My aim was to find the strain along [0001] under uniaxial stress for which the transverse strain of BaPbSO (R3m) comes to -0.33 % with an accuracy of 0.04 %. I did this with RPBE in SIESTA 5.4.2. My calculations are limited to the settings -2, -1, +1 and +2 %.

My first run, at +2 %, gave -0.42 %. The value so far was too low. Since a crystal that is stretched in one direction usually shrinks across it, I moved to -1 %, which gave 0.23 %. Between -1 % and +2 % the result passes the target, so I ran +1 % next. This gave -0.22 %. I found no setting that works. The neighbouring settings +1 % and +2 % give results on either side of -0.33 %, yet both are outside the tolerance. Of the two, +2 % comes closest with -0.42 %, and a linear estimate puts the target at about +1.6 %.